Locating a target volume per atom for Hf2TaNbGe4 (Pmmm) by scanning the biaxial strain in the (001) plane

The target is a volume per atom of 17.13 Å³ (within 0.03 Å³) for Hf2TaNbGe4 (Pmmm). Calculations with PBE+D3(BJ) in the unnamed plane-wave code locate the required biaxial strain in the (001) plane. Runs are available at -1.2, 0, +1.2 and +2.4 % and at no intermediate values.

At +1.2 %, the initial calculation yields 17.54 Å³. Because stretching a crystal usually gives it more volume, a result that is too high points to 0 % as the next setting. This run gives 17.33 Å³. From a straight line through the two latest results, the target lies near −1.1 %. We use −1.2 %, the closest setting, and obtain 17.12 Å³. Since this matches the target of 17.13 Å³ within the tolerance, no further runs are needed.